Which of these 10 silicon-doped crystals that contain oxygen has a maximum gap near the Fermi level of 2.938 eV, within 0.100 eV? We find out by running HSE06 in the unnamed code on one candidate at a time.

We know the change in volume per atom of every candidate from earlier calculations. The table shows them.

| candidate | crystal structure | defect | change in volume (%) |
|---|---|---|---|
| LiC2O2 | C2/m | Si-doped, cell of 50 atoms | 1.6 |
| Cu2GeO4 | I4_1/amd | Si-doped, cell of 28 atoms | -0.8 |
| Ca2SnO4 | Pbam | Si-doped, cell of 28 atoms | -3.9 |
| LiTaO3 | R3c | Si-doped, cell of 40 atoms | 4.1 |
| Na3InP2O8 | C2/m | Si-doped, cell of 56 atoms | 0.7 |
| SrTiO3 | I4/mcm | Si-doped, cell of 40 atoms | 6.2 |
| Y2O3 | Ia-3 | Si-doped, cell of 40 atoms | 2.3 |
| Ba2SnO4 | I4/mmm | Si-doped, cell of 35 atoms | -3.2 |
| NiO | R-3m | Si-doped, cell of 64 atoms | 1.6 |
| ZrO2 | P2_1/c | Si-doped, cell of 24 atoms | 2.9 |

Here the change in volume per atom helps us. For silicon-doped crystals that contain oxygen, earlier results show that a larger change in volume per atom mostly means a smaller maximum gap near the Fermi level, so we pick candidates accordingly.

First up is Si-doped Ca2SnO4. It comes out at 4.484 eV.

The result is above the target, so we go for a larger change in volume per atom. With Si-doped Na3InP2O8, at 0.7 %, we get 3.384 eV.

Fitting a straight line to the last two results, we land at a change in volume per atom of roughly 2.6 %. Among those left, Si-doped ZrO2 is closest with 2.9 %, and it gives 2.397 eV.

That is too low, so we pick a crystal with a smaller change in volume per atom: Si-doped LiC2O2, at 1.6 %, which gives 3.014 eV.

This crystal fits 2.938 eV, and the search ends here after four runs.